The goal is a volume per atom of 19.8 Å³ for ZnS (zinc blende), within 0.3 Å³, by adjusting the share of Zn replaced by Cd. The runs below were done with LDA in VASP 6.6.1. Only the following settings can be run: 0, 25, 50, 75 and 100 %.

The first run, at 50 %, gives 21.2 Å³.

Since the result is too high and a single run cannot tell the direction, I checked 100 % as well. The result there is 24.1 Å³.

The linear estimate from the last two runs is about 26 %. The nearest setting I can use is 25 %, and it gives 19.9 Å³.

That is within tolerance of the target, so the search stops here.